The task: find the biaxial strain in the (110) plane at which GaAlAs2 (P-4m2) has a density of 4.54 g/cm³, to within 0.01 g/cm³. We compute with GFN1-xTB in tblite. The set of possible settings consists of -1.2, 0, +1.2 and +2.4 % and nothing in between.

A first run at 0 % returns 4.49 g/cm³.
The current result is too low. We use the fact that stretching a crystal usually lowers its density and choose -1.2 % as the next setting. This run gives 4.54 g/cm³.
With this run the target 4.54 g/cm³ is met within the tolerance. The search is complete after two runs.